Goal: find a crystal among 9 sheets that contain hafnium with a minimum direct gap of 2.27 eV ± 0.07 eV. Each candidate gets its own LDA run in SIESTA.

Here is the mean nearest-neighbour distance for each candidate, taken from earlier calculations.

| candidate | form | mean nearest-neighbour distance (Å) |
|---|---|---|
| HfBrN | 2 layers | 2.3419 |
| HfIN | 2 layers | 2.4155 |
| HfSe2 | 3 layers | 2.6400 |
| HfTiAs2Br2 | 2 layers | 2.5592 |
| HfPtTe2Se2 | single layer | 2.5984 |
| HfSnO3 | 2 layers | 2.0801 |
| ZrHfP2Cl2 | single layer | 2.5268 |
| Hf2TiS6 | single layer | 2.4506 |
| HfPtSe3S | single layer | 2.4843 |

Past results on sheets that contain hafnium point one way. A larger mean nearest-neighbour distance usually comes with a smaller minimum direct gap, and that helps decide what to try.

First candidate: HfPtSe3S. Its minimum direct gap comes out at 0.69 eV. Too low. Going to a smaller mean nearest-neighbour distance, I picked HfSnO3 (2.0801 Å), which gives 3.20 eV. That's too high, so next is a crystal with a larger mean nearest-neighbour distance: HfBrN, at 2.3419 Å. It gives 2.32 eV. This result fits, so this crystal is the answer and the search ends.